We have 13 crystals of space group R-3m that contain nitrogen and want one whose longitudinal speed of sound is 6.85 km/s, give or take 0.09 km/s. We calculate the longitudinal speed of sound for one candidate after another with MACE-MPA-0 in MACE.

The mean atomic mass is known for each crystal, and we list it below:

```json
[
  {"candidate": "LaZrN2", "mean atomic mass (u)": 64.5},
  {"candidate": "Hf3Si3N8", "mean atomic mass (u)": 52.3},
  {"candidate": "NbAlN2", "mean atomic mass (u)": 37.0},
  {"candidate": "NbV4N5", "mean atomic mass (u)": 36.7},
  {"candidate": "Ga3AlN4", "mean atomic mass (u)": 36.5},
  {"candidate": "Hf3Sn3N8", "mean atomic mass (u)": 71.7},
  {"candidate": "Y4AlN5", "mean atomic mass (u)": 45.3},
  {"candidate": "Hf3Cr2N5", "mean atomic mass (u)": 70.9},
  {"candidate": "Zr2V3N5", "mean atomic mass (u)": 40.5},
  {"candidate": "MgTl2N2", "mean atomic mass (u)": 92.2},
  {"candidate": "YZrN2", "mean atomic mass (u)": 52.0},
  {"candidate": "Hf3Ge3N8", "mean atomic mass (u)": 61.8},
  {"candidate": "Al2PN", "mean atomic mass (u)": 24.7}
]
```

We lean on a trend from earlier results. In crystals of space group R-3m that contain nitrogen, the ones with a higher mean atomic mass mostly show a lower longitudinal speed of sound, and that tells us where to look. First up is Ga3AlN4. It comes out at 7.61 km/s. Since we're above the target, we try Y4AlN5, with its higher mean atomic mass of 45.3 u. It gives 7.11 km/s. We take a linear estimate through the last two results: a mean atomic mass of about 49.9 u. The best match left is YZrN2, at 52.0 u, which gives 7.63 km/s. With YZrN2, we move further from the target instead of closer. So mean atomic mass doesn't decide everything, and we go on. Since we're above the target, we try LaZrN2, with its higher mean atomic mass of 64.5 u. It gives 6.81 km/s. So this is the crystal we are looking for, and we stop after four runs.